# Identification of a crystal with a given formation energy among crystals that contain copper

The search concerned 11 crystals that contain copper. A formation energy of −0.395 eV/atom, with a tolerance of 0.090 eV/atom, was to be found, and the candidates were calculated one at a time at the SevenNet-0 level with SevenNet 0.13.0. From earlier calculations, the following values of mean nearest-neighbour distance are available for the candidates.

\begin{tabular}{lrr}
\hline
candidate & structure & mean nearest-neighbour distance (Å) \\
\hline
Ni2Cu3Ir & P3m1 & 2.5118 \\
TlCuO2 & P6\_3/mmc & 1.9464 \\
Cd3Cu4O7 & Imm2 & 2.0262 \\
Ni2CuSn & Heusler & 2.5830 \\
Co2CuAg & R3m & 2.4938 \\
Al5Ni3CuIr & P4mm & 2.5151 \\
In2Cu & I4/mmm & 2.8596 \\
CoNiCuRh & C2 & 2.4950 \\
CuS & P4\_2/mmc & 2.2856 \\
BaLa2Cu2O6 & I4/mmm & 2.1534 \\
Mg5CuO6 & C2/m & 2.0694 \\
\hline
\end{tabular}

For crystals that contain copper, it was found earlier that the formation energy is mostly higher where the mean nearest-neighbour distance is larger. This trend is used in selecting candidates.

1. Ni2Cu3Ir was calculated first, yielding a formation energy of 0.070 eV/atom.
2. The value exceeds the target. Accordingly, CuS, whose mean nearest-neighbour distance is smaller at 2.2856 Å, was calculated next and yielded −0.098 eV/atom.
3. A result above the target was obtained, so BaLa2Cu2O6 was selected, having a smaller mean nearest-neighbour distance of 2.1534 Å. The calculation gave −2.266 eV/atom.

The search was stopped after three runs. As follows from the results collected and the rule applied, the wanted crystal should have a mean nearest-neighbour distance between 2.1534 Å and 2.2856 Å. No candidate in this interval remains to be tried. Of the values obtained, −0.098 eV/atom for CuS came closest to −0.395 eV/atom.